At what biaxial strain in the (11-20) plane does the maximum zone-centre phonon frequency without LO shift of NaS (P6_3/mmc) reach 441.1 cm⁻¹, within 0.5 cm⁻¹? Calculations with PBEsol in VASP 6.6.1 are used to answer this. Results can be obtained at -3, -1.5, 0, +1.5 and +3 % and at no other setting.

At +1.5 %, the starting point, the result is 438.4 cm⁻¹. With the value too low and only one run available, the direction is unknown, and a second run at −1.5 % returns 444.2 cm⁻¹. Drawing a straight line through the two latest results gives roughly +0.1 %. The run is made at 0 %, the nearest available, and returns 441.3 cm⁻¹. That result lies within the tolerance, and the search is complete.